Using PBE+D3(BJ) in VASP, we look for the pressure at which Zr2I3Br3 (Pm) reaches a mean nearest-neighbour distance of 2.764 Å, allowing a deviation of 0.001 Å. It is worth keeping in mind that the runs are limited to a fixed set of settings, namely 0, 0.5, 1 and 1.5 GPa.

A first calculation at 0 GPa yields 2.772 Å. Our current result is too high. We know from physics that pressure usually brings the atoms closer together. This points to 0.5 GPa as the next setting, and the calculation gives 2.768 Å. A linear estimate based on the last two runs places the target at roughly 1.00 GPa. At 1 GPa, the closest setting we can use, the result is 2.764 Å. This result is close enough to the target of 2.764 Å, and the search stops after three runs.